## Ga3As2P (I-4m2): finding the thickness of a film with (100) faces that gives the wanted ionisation energy

This page records a search for the thickness of a film with (100) faces that brings the ionisation energy of Ga3As2P (I-4m2) to 5.297 eV (tolerance 0.010 eV), using r2SCAN in the unnamed code. Runs are possible at 4, 6, 8 and 10 Å and at no other settings.

At 10 Å the result is 5.253 eV. Since the starting setting was already an extreme one and the result was too low, I could only move in one direction. The next run, with 6 Å, gives 5.339 eV. The target lies between the results at 6 Å and 10 Å, so I tried 8 Å, in between. It gives 5.300 eV. That is within the tolerance, so the search ends here.